AlGa2Sb3 (Pm) and the strain along [001] under uniaxial stress needed for a target density

At which strain along [001] under uniaxial stress does the density of AlGa2Sb3 (Pm) reach 5.024 g/cm³, within 0.005 g/cm³? Calculations with r2SCAN in VASP answer this. Only the settings -1, 0, +1 and +2 % are available for calculation.

The first run, at 0 %, gives 5.059 g/cm³. So far the result is too high, and physics points the way: stretching a crystal usually lowers its density. The search therefore tries +2 % and obtains 4.995 g/cm³. A linear estimate from the last two results points to about +1.1 %. We run the closest setting, +1 %, and get 5.027 g/cm³. That meets the target of 5.024 g/cm³ within the tolerance, so no further runs are needed.